Among 8 crystals that contain calcium, the aim is a product of resistivity and mean free path of 37.933 ×10⁻¹⁶ Ω m² (tolerance 1.000 ×10⁻¹⁶ Ω m²). Candidates are calculated one by one using PBEsol in GPAW. The candidates and their Fermi velocity, as obtained in earlier calculations, are:

| candidate | mean Fermi velocity (×10⁵ m/s) |
|---|---|
| CaTl (CsCl type) | 9.149 |
| CaGa (Cmcm) | 5.292 |
| CaGe2 (R-3m) | 4.578 |
| CaHg (CsCl type) | 7.963 |
| CaSi2 (R-3m) | 4.090 |
| CaGa2 (R-3m) | 6.935 |
| Ca2LiAl (Heusler) | 3.509 |
| CaSi (Cmcm) | 3.741 |

Earlier results for crystals that contain calcium show that a higher Fermi velocity mostly goes with a smaller product of resistivity and mean free path, which guides the choice of candidates. Starting with CaHg, we obtain a product of resistivity and mean free path of 10.534 ×10⁻¹⁶ Ω m². The result falls short of the target. We turn to CaSi2, whose Fermi velocity is lower at 4.090 ×10⁵ m/s, and obtain 38.363 ×10⁻¹⁶ Ω m². The search ends with CaSi2, whose result of 38.363 ×10⁻¹⁶ Ω m² matches 37.933 ×10⁻¹⁶ Ω m² after two runs.